Sought here is a crystal among 13 crystals of space group R3m with a minimum direct gap of 0.69 eV, within 0.06 eV. Values come from optB88-vdW in CP2K 2026.2, one candidate at a time. All crystal structures had been relaxed with PBE+D3(BJ) before these calculations. Each candidate's mean atomic mass is known in advance and listed below.

```
candidate,mean atomic mass (u)
MgCdTe2,98.0
BiSbTe2Se,133.0
BiSb3Te3Se3,119.4
Sb3AsTe3Se3,106.0
Mo2SeS3,61.2
GaSe,74.3
WSeS,98.3
Al2SeS,41.2
ScAsTeSe2,81.1
Ga2TeSe,86.5
W2SeS3,90.5
ScSb3Te3Se3,103.0
In2SeS,85.2
```

Earlier results for crystals of space group R3m show that those with a higher mean atomic mass mostly have a smaller minimum direct gap. This guides the choice.

The first candidate is Al2SeS, and its minimum direct gap comes out as 2.50 eV. That is too high, so a crystal with a higher mean atomic mass is next: ScSb3Te3Se3, whose mean atomic mass is 103.0 u. It gives 0.69 eV. That matches the target of 0.69 eV, so this is the crystal the search was looking for. Total: two runs.